The in-plane stress of CoRu4 (R-3m) is to be brought to 6.6 GPa, within 1.0 GPa, by choosing the biaxial strain in the (0001) plane. PET-OMat-S calculations in UPET are used. Calculations are available only at -2.4, -1.2, +1.2 and +2.4 %.

At -1.2 %, the first result is -7.8 GPa.

The result so far was too low. Since more stretching needs more tensile stress, the next run used +1.2 %. It gave 6.7 GPa. The value is within the tolerance of the target, so the search stopped.